# Worked exercise: searching zirconium-doped crystals for a given maximum gap near the Fermi level

We are given 10 zirconium-doped crystals. We look for one whose maximum gap near the Fermi level equals 0.20 eV to within 0.03 eV. Each candidate is calculated separately with r2SCAN+D3(BJ) in VASP 6.6.1.

Earlier calculations provide one number per candidate, the change in volume per atom. The table shows them.

\begin{tabular}{lrrr}
\hline
candidate & crystal structure & defect & change in volume (\%) \\
\hline
Hf3SeS5 & P3m1 & Zr-doped, cell of 36 atoms & 0.154 \\
SnS2 & R-3m & Zr-doped, cell of 36 atoms & 0.173 \\
TiSn2S6 & P-3m1 & Zr-doped, cell of 36 atoms & 0.070 \\
HfIN & R-3m & Zr-doped, cell of 24 atoms & 0.325 \\
Hf2Se3S & P3m1 & Zr-doped, cell of 24 atoms & 0.255 \\
TiS3 & P2\_1/m & Zr-doped, cell of 32 atoms & 1.812 \\
AgBiSCl2 & Cmcm & Zr-doped, cell of 30 atoms & -1.741 \\
HfSeS & P-3m1 & Zr-doped, cell of 24 atoms & 0.261 \\
HfSnS4 & P3m1 & Zr-doped, cell of 24 atoms & 0.254 \\
TiSnSeS3 & P3m1 & Zr-doped, cell of 36 atoms & 1.298 \\
\hline
\end{tabular}

Earlier results for zirconium-doped crystals show a trend. Those with a larger change in volume per atom mostly have a smaller maximum gap near the Fermi level. We use this to guide the choice.

Step 1: calculate Zr-doped AgBiSCl2. The result is 1.36 eV. The result exceeds the target. The next candidate should have a larger change in volume per atom. We take Zr-doped TiSnSeS3, whose change in volume per atom is 1.298 %, and obtain 0.20 eV. This lies within the tolerance. The search therefore stops at this crystal.